## The volume per atom at which InP (zinc blende) reaches a target band gap

Runs with r2SCAN+D4 in the unnamed plane-wave code are used to determine the volume per atom at which InP (zinc blende) has a band gap of 0.86 eV, within 0.02 eV. Calculations are available only at 24.491, 25.001, 25.332, 25.511, 25.67, 26.021 and 26.531 Å³.

The first run, at 24.491 Å³, gives 1.32 eV.

A value above the target from the first run, taken at an end of the range, leaves only one direction open. Next in that direction is 25.001 Å³, with a result of 1.20 eV.

The last two runs, joined by a straight line, reach the target at approximately 26.45 Å³. The next run is therefore at 26.531 Å³, which gives 0.86 eV.

That is close enough to the target of 0.86 eV, and the search stops after three runs.

The table below gives every run, in chronological order.

| volume per atom (Å³) | band gap (eV) |
|---|---|
| 24.491 | 1.32 |
| 25.001 | 1.20 |
| 26.531 | 0.86 |